Which pressure gives the wanted mean nearest-neighbour distance for MnNiSb (half-Heusler)

This search looks for the pressure that gives MnNiSb (half-Heusler) a mean nearest-neighbour distance of 2.474 Å. The tolerance is 0.007 Å. Each run uses SevenNet-0 in SevenNet 0.13.0. Settings are fixed in advance. They are 0, 5, 10, 15 and 20 GPa, and runs are possible at these only.

First run: at 0 GPa, the value is 2.564 Å. The value so far is too high. It is known that pressure usually brings the atoms closer together. The next setting is therefore 10 GPa. It gives 2.478 Å. The result meets the target of 2.474 Å within the tolerance. The search stops after two runs.